**The pressure at which SiGe (zinc blende) reaches a chosen change in volume per atom**

Using Tersoff in LAMMPS, I searched for the pressure at which the change in volume per atom of SiGe (zinc blende) equals −3.7 %, within a tolerance of 0.3 %. Please keep in mind that the runs are restricted to 1.5, 3, 4.5 and 6 GPa.

The starting point was 3 GPa, where the result was −3.2 %. Since the value was too high and the direction was not yet known, I made a second run at 1.5 GPa, obtaining −1.7 %.

That moved away from the target, so I turned to 6 GPa, on the other side, which gave −5.9 %. As the runs at 3 GPa and 6 GPa lie on either side of the target, the next run was at 4.5 GPa, between them, giving −4.6 %. No setting meets the requirement. The target of −3.7 % lies between the results for 3 GPa and 4.5 GPa, which are neighbouring settings, but neither result is within the tolerance. The closer of the two is 3 GPa, with −3.2 %. A straight line between the two results reaches −3.7 % at about 3.5 GPa.

The following table summarises each run in turn, from first to last.

```json
[
  {"pressure (GPa)": 3, "change in volume (%)": -3.2},
  {"pressure (GPa)": 1.5, "change in volume (%)": -1.7},
  {"pressure (GPa)": 6, "change in volume (%)": -5.9},
  {"pressure (GPa)": 4.5, "change in volume (%)": -4.6}
]
```